At which strain along [001] under uniaxial stress does the mean nearest-neighbour distance of MnNi2Pt (Pmmm) reach 2.607 Å, within 0.001 Å? We answer this with PBE calculations in Quantum ESPRESSO. The available settings are -1, -0.5, 0, +0.5 and +1 %. Runs at any other setting are not possible.

We begin with 0 % and obtain 2.598 Å. So far the result is too low. Because stretching a crystal usually moves its atoms apart, the next setting is +1 %. It gives 2.607 Å. That is within the tolerance, so the search stops here.